### Strain along [1-100] under uniaxial stress as a means to set the minimum direct gap of LiAlO2 (R-3m)

This section finds the strain along [1-100] under uniaxial stress at which LiAlO2 (R-3m) has a minimum direct gap of 8.64 eV, within 0.02 eV. The runs use G0W0@PBE in VASP. All structures had first been relaxed with PBE. The available runs are limited to 0, +0.8, +1.6 and +2.4 %.

At 0 %, the first run gives 8.95 eV.

Too high a result at the end of the range leaves only one direction open. The first run gave such a result. The next run therefore uses +1.6 %. It yields 8.75 eV.

A linear estimate from the last two runs puts the target near +2.48 %. The closest available setting is +2.4 %, which gives 8.63 eV.

With this, the target is reached. Three runs were needed in total.

Every run described so far appears in the table below, in the order in which it was done.

\begin{tabular}{lr}
\hline
strain (\%) & minimum direct gap (eV) \\
\hline
0 & 8.95 \\
1.6 & 8.75 \\
2.4 & 8.63 \\
\hline
\end{tabular}